**In search of the right biaxial strain in the (0001) plane: the volume per atom of MgBi (WC type)**

For MgBi (WC type), I searched for the biaxial strain in the (0001) plane that sets its volume per atom to 27.237 Å³, within 0.040 Å³, using PET-OMAD-S in UPET 0.3.1. The settings available to me were limited to -2, -1, 0, +1 and +2 %.

The first calculation, at -2 %, comes out at 26.445 Å³. So far the value was too low. It is well established that stretching a crystal usually gives it more volume, so the next setting to try was 0 %, and it gave 26.735 Å³. Still not there, although the trend is right. A step further, to +2 %, gives 27.242 Å³. That result lies within the tolerance, so three runs were all it took. By interpolation between the runs, 27.237 Å³ itself lies at about +1.98 %.